We sought the biaxial strain in the (0001) plane at which the volume per atom of Si3N4 (P6_3/m) reaches 10.63 Å³ within 0.03 Å³, using PET-OMAD-S calculations in UPET. Calculations are available only at the following settings: -1.6, -0.8, 0, +0.8 and +1.6 %.

We began at 0 %, which yields 10.49 Å³.

It is known that stretching a crystal usually gives it more volume. As the value so far was too low, the search moved to +1.6 %, where the result was 10.75 Å³.

A straight line through the last two runs reaches the target at about +0.86 %. The nearest available setting, +0.8 %, gives 10.62 Å³.

This agrees with the target of 10.63 Å³ within the tolerance, and the search ends after three runs.

The table below summarizes all runs described above, in chronological order.

```json
[
  {"strain (%)": 0, "volume per atom (Å³)": 10.49},
  {"strain (%)": 1.6, "volume per atom (Å³)": 10.75},
  {"strain (%)": 0.8, "volume per atom (Å³)": 10.62}
]
```